Goal: among 13 films that contain chlorine, find one with an ionisation energy of 4.8 eV within 0.1 eV. The ionisation energy is computed with PBEsol in VASP for one candidate after another. Earlier calculations give the band gap for each candidate, as follows.

```json
[
  {"candidate": "CsCl(001)", "crystal structure": "rock salt", "film": "10.4 Å", "band gap (eV)": 4.725},
  {"candidate": "Cd4AsPCl2(11-20)", "crystal structure": "–", "film": "9 Å, As at the surface", "band gap (eV)": 0.842},
  {"candidate": "NaAgCl2(110)", "crystal structure": "P4/mmm", "film": "8.3 Å", "band gap (eV)": 1.364},
  {"candidate": "K2PtCl6(110)", "crystal structure": "Fm-3m", "film": "3.4 Å", "band gap (eV)": 2.269},
  {"candidate": "Cu2Ag3Cl5(110)", "crystal structure": "–", "film": "10 Å, Cu at the surface", "band gap (eV)": 0.570},
  {"candidate": "CsHClF(010)", "crystal structure": "Ima2", "film": "3.4 Å", "band gap (eV)": 5.042},
  {"candidate": "K2Na3Cl5(001)", "crystal structure": "–", "film": "14 Å, K at the surface", "band gap (eV)": 4.726},
  {"candidate": "Ba2ICl3(001)", "crystal structure": "–", "film": "9 Å, I at the surface", "band gap (eV)": 4.261},
  {"candidate": "GeSnPCl(11-20)", "crystal structure": "R3m", "film": "5.9 Å", "band gap (eV)": 0.348},
  {"candidate": "Ag2BrCl(11-20)", "crystal structure": "R-3m", "film": "5.9 Å", "band gap (eV)": 0.601},
  {"candidate": "CaBrCl(110)", "crystal structure": "P2/m", "film": "14.2 Å", "band gap (eV)": 4.526},
  {"candidate": "CdBiS2Cl(001)", "crystal structure": "Pnma", "film": "12.5 Å", "band gap (eV)": 0.992},
  {"candidate": "Ba2Cl3F(001)", "crystal structure": "–", "film": "9 Å, F at the surface", "band gap (eV)": 4.931}
]
```

Earlier results for films that contain chlorine show that those with a larger band gap mostly have a higher ionisation energy. I used this to guide the choice.

1. Starting with K2PtCl6(110), I obtain an ionisation energy of 6.8 eV.
2. Since the result is above the target, I picked a crystal with a smaller band gap: GeSnPCl(11-20), at 0.348 eV. It gives 4.8 eV.

This crystal meets the criterion, so I stopped after two runs.